**Screening crystals of space group P-3m1 that contain nickel by electron mean free path at 300 K**

To find a crystal with an electron mean free path at 300 K of 14.95 nm (within 0.70 nm) among 8 crystals of space group P-3m1 that contain nickel, I ran PBEsol calculations in the unnamed code, one candidate after another.

For each candidate, the Drude plasma energy is known from earlier work, and I've listed it below.

| candidate | Drude plasma energy (eV) |
|---|---|
| NiAgSn2 | 6.442 |
| NiPdSn2 | 6.883 |
| Al3Ni2 | 5.376 |
| Al3Ni2Rh | 6.226 |
| NiAuSn2 | 6.374 |
| Al3NiCu2 | 6.577 |
| In3Ni2 | 5.160 |
| Al3NiRu2 | 5.007 |

Within crystals of space group P-3m1 that contain nickel, earlier results point to a shorter electron mean free path at 300 K for those with a higher Drude plasma energy in most cases, so I used that as a guide. For NiAuSn2, the first candidate, the electron mean free path at 300 K came out as 11.44 nm. Too low, so I moved to a crystal with a lower Drude plasma energy, namely Al3Ni2Rh (6.226 eV), which gave 12.03 nm. A linear estimate based on the last two runs points to a Drude plasma energy of about 5.494 eV, so I took Al3Ni2, whose Drude plasma energy of 5.376 eV is the nearest remaining. It gave 28.56 nm. I've come to the end of the search without finding a match. Going by the results so far and the rule we've been searching by, the crystal we want should have a Drude plasma energy between 5.376 eV and 6.226 eV, but none of the candidates I haven't yet tried falls in that range. Over three runs in all, the nearest I got was Al3Ni2Rh, at 12.03 nm.